The target was a maximum zone-centre phonon frequency without LO shift of 296.02 cm⁻¹, within 30.00 cm⁻¹, among 10 crystals of space group R-3m. Calculations used PET-MAD-S 1.6+D3(BJ) in UPET 0.3.1, one candidate at a time.

The table below gives the known mean atomic mass of every candidate.

```
candidate   mean atomic mass (u)
B6Sb                       26.66
LiCoO2                     24.47
PdPt3S8                    79.01
GaS                        50.89
CoAgO2                     49.70
Sb2Te3                    125.26
Hf3Si3N8                   52.27
RbLuO2                     73.11
Sb2Se3                     96.09
Sc3Al4InN8                 29.35
```

The search drew on earlier results for crystals of space group R-3m, in which a higher mean atomic mass mostly coincided with a lower maximum zone-centre phonon frequency without LO shift. First, CoAgO2 was calculated. Its maximum zone-centre phonon frequency without LO shift came out as 571.87 cm⁻¹. Too high. A higher mean atomic mass was sought, and PdPt3S8, at 79.01 u, gave 353.08 cm⁻¹. A linear estimate from the last two results placed the target near a mean atomic mass of 86.65 u. The closest candidate left was Sb2Se3, at 96.09 u, which gave 211.42 cm⁻¹. After three runs, no crystal was found. The results and the search rule placed the mean atomic mass of the wanted crystal between 79.01 u and 96.09 u, and none of the remaining candidates lay in that interval. The nearest value came from PdPt3S8, with 353.08 cm⁻¹.